Finding the pressure that gives W (bcc) a chosen lattice parameter a

We want to find the pressure at which W (bcc) has a lattice parameter a of 3.1391 Å, with a tolerance of 0.0020 Å. To do this, we run PBEsol calculations in GPAW at several settings. Keep in mind that the search is limited to the settings 0, 5, 10 and 15 GPa, because runs can only be carried out at these.

We begin at 0 GPa and obtain 3.1534 Å. The result so far is too high. Since pressure usually shortens the lattice parameters, the next setting should lie on the side that corrects this, so we ran 5 GPa, which gave 3.1379 Å.

That is close enough to the target of 3.1391 Å, and no further runs were needed. In total the search took two runs. Interpolated between the runs we have, a value of exactly 3.1391 Å lies at about 4.61 GPa.